Which of the crystals that contain chlorine has the effective hole mass we want

Which of these 14 crystals that contain chlorine has an effective hole mass of 0.826 mₑ, within 0.090 mₑ? We find out by running PBE in VASP on one candidate at a time.

We know the band gap of every candidate from earlier calculations. The table shows them.

| candidate | structure | band gap (eV) |
|---|---|---|
| NaAg3Cl4 | P-43m | 1.86 |
| La2Te2BrCl | Pmc2_1 | 0.77 |
| Sr2SCl2 | Ibam | 3.18 |
| LiAgCl2 | P4/mmm | 1.36 |
| Tl3BrCl2 | P-6m2 | 2.21 |
| Rb2SnPbCl6 | P4/mmm | 1.42 |
| In4Tl4I3Br4Cl | I4mm | 1.58 |
| Cs2Sn2I3Cl3 | P-4m2 | 0.76 |
| ScAlBr5Cl | P1 | 2.09 |
| Rb2Au2I3Cl3 | Fmm2 | 0.63 |
| In3ICl2 | P-6m2 | 1.18 |
| SrCaBrCl3 | R3m | 4.83 |
| GeSnPb2Cl8 | Pm | 2.89 |
| CaClF | P6_3/mmc | 5.54 |

We lean on a trend from earlier results. In crystals that contain chlorine, the ones with a larger band gap mostly show a larger effective hole mass, and that tells us where to look.

Our first calculation, for LiAgCl2, gives an effective hole mass of 0.660 mₑ.

Since we're below the target, we try In4Tl4I3Br4Cl, with its larger band gap of 1.58 eV. It gives 0.409 mₑ.

That goes against the rule of thumb: In4Tl4I3Br4Cl takes us away from the target. Clearly band gap isn't the whole story, so we continue. Since we're below the target, we try ScAlBr5Cl, with its larger band gap of 2.09 eV. It gives 0.794 mₑ.

That is the one we want, so we stop the search after three runs.